**Adjustment of biaxial strain in the (0001) plane to obtain a given in-plane stress in TlBiSe2 (R-3m)**

For TlBiSe2 (R-3m), the biaxial strain in the (0001) plane is sought at which the in-plane stress equals −1.75 GPa, with a tolerance of 0.20 GPa. The values are obtained from calculations with PBEsol in CP2K 2026.2. For this purpose, computations are limited to the values -2.4, -1.2, +1.2 and +2.4 %.

An initial calculation at +1.2 % yields 0.77 GPa.

The result so far is too high. The relation that more stretching needs more tensile stress determines the side on which the search continues, and the calculation at −2.4 % yields −1.63 GPa.

With this result the target of −1.75 GPa is met within the tolerance, and the search is complete.